Our goal was a density of 7.102 g/cm³, within 0.010 g/cm³, for HfGe2SnO8 (Cmm2). The question was which biaxial strain in the (001) plane gave this, and we found out by calculation with PBEsol in GPAW. We restricted ourselves to 0, +0.75, +1.5 and +2.25 %, because no calculations could be carried out at any other setting.

Our first run was at +0.75 %. It gave 7.173 g/cm³. At this point the value was too high. We knew that stretching a crystal usually lowers its density, so we chose +1.5 % as the next setting, on the side that this pointed to. It gave 7.100 g/cm³. The value lay within the tolerance, and the search was complete after two runs.